Using GPAW 26.7.0 with HSE06@PBE, ionisation energy is calculated candidate by candidate to find which of 13 films with (0001) faces reaches 7.826 eV within 0.200 eV. All structures had previously been relaxed at the PBE level.

The table below lists the band gap of each candidate, known from earlier calculations.

| candidate | crystal structure | film | band gap (eV) |
|---|---|---|---|
| Al5In2N7(0001) | – | 15 Å, In at the surface | 1.05 |
| Ga3InO6(0001) | – | 9 Å, In at the surface | 3.26 |
| GaP(0001) | R-3m | 6.4 Å | 2.51 |
| LiTaO3(0001) | R-3 | 19.3 Å | 6.29 |
| Mg3Zn2O5(0001) | – | 11 Å, Zn at the surface | 3.63 |
| K3P(0001) | P6_3/mmc | 20.3 Å | 0.80 |
| Si15Sb2N18(0001) | – | 7 Å, Sb at the surface | 2.25 |
| La2O3(0001) | P-3m1 | 6.2 Å | 5.40 |
| ZnSnO3(0001) | R-3 | 9.5 Å | 3.58 |
| CaMg2Sb2(0001) | P-3m1 | 22.7 Å | 1.77 |
| In2S3(0001) | R-3c | 8.9 Å | 2.65 |
| SnO2(0001) | P3_121 | 6.4 Å | 2.90 |
| Ge15P2N18(0001) | – | 8 Å, P at the surface | 2.09 |

For films with (0001) faces, earlier results show that a larger band gap mostly goes with a higher ionisation energy. This trend guides the choice of the next candidate.

The calculation for Ge15P2N18(0001) comes first and returns 6.587 eV. Since the value is too low, Ga3InO6(0001) is tried next, having a larger band gap of 3.26 eV. It yields 6.651 eV. Next is Mg3Zn2O5(0001), whose band gap of 3.63 eV is larger. Its result is 7.197 eV. A larger band gap is needed, and La2O3(0001) (5.40 eV) is calculated next, returning 6.743 eV. The result for La2O3(0001) moved away from the target, against the rule of thumb, so band gap is not the only factor. The search continues. Since the value is too low, LiTaO3(0001) is tried next, having a larger band gap of 6.29 eV. It yields 7.947 eV. The target is met by LiTaO3(0001), with 7.947 eV, after five runs.